This study searches among 16 crystals that contain magnesium for one with a minimum direct gap of 4.325 eV, to within 0.100 eV, calculating candidates one by one with PBE in SIESTA.

For each candidate, the formation energy has been computed before. The following table lists these values.

| candidate | structure | formation energy (eV/atom) |
|---|---|---|
| MgZnGeO3 | P3m1 | -1.5793 |
| MgCdSe2 | R-3m | -0.8938 |
| MgZn3TeSe2S | Pm | -0.7123 |
| BaSrCaMgSn2O8 | P3m1 | -2.2176 |
| MgCdSeS | Pmm2 | -1.0001 |
| Mg4SiGe | P4/mmm | -0.2034 |
| Mg3AlGaO6 | R3m | -2.4605 |
| Mg3CdHg2Te6 | Pm | -0.5726 |
| Mg3Sb2 | P-3m1 | -0.3607 |
| MgSiO3 | Cm | -2.4969 |
| Mg2Hg3Te4Se | Imm2 | -0.5094 |
| Ca2Li2Mg2O5 | P-3m1 | -2.5622 |
| MgCd2O3 | P3m1 | -1.5305 |
| Mg2Hg2Te3Se | Fmm2 | -0.6036 |
| Mg4SiGeO8 | F-43m | -2.5027 |
| Mg3ZnHg2Te6 | P3m1 | -0.5582 |

Previous work on crystals that contain magnesium indicates that a higher formation energy usually accompanies a smaller minimum direct gap. This relation helps decide which candidate to try next.

The first calculation, for Mg3AlGaO6, yields a minimum direct gap of 2.768 eV.

Since the last result is too low, Ca2Li2Mg2O5 is chosen next for its lower formation energy of -2.5622 eV/atom. The calculation gives 4.319 eV.

Its result matches the target of 4.325 eV within the tolerance, so the search stops after two runs with this crystal.